**Ge3Sn5 (P-43m) and the biaxial strain in the (001) plane needed for a target density**

To find where the density of Ge3Sn5 (P-43m) comes to 5.42 g/cm³, within 0.01 g/cm³, we vary the biaxial strain in the (001) plane and calculate each setting with PBE in CP2K. Each candidate setting must come from this list: -2.4, -1.2, 0, +1.2 and +2.4 %.

A first calculation at 0 % yields 5.27 g/cm³.

The value so far is too low. Since stretching a crystal usually lowers its density, the next run moves to −1.2 %, which gives 5.35 g/cm³.

A linear estimate places the target around −2.3 %. We take the nearest setting, −2.4 %, and obtain 5.42 g/cm³.

The value falls inside the tolerance around the target, which ends the search after three runs.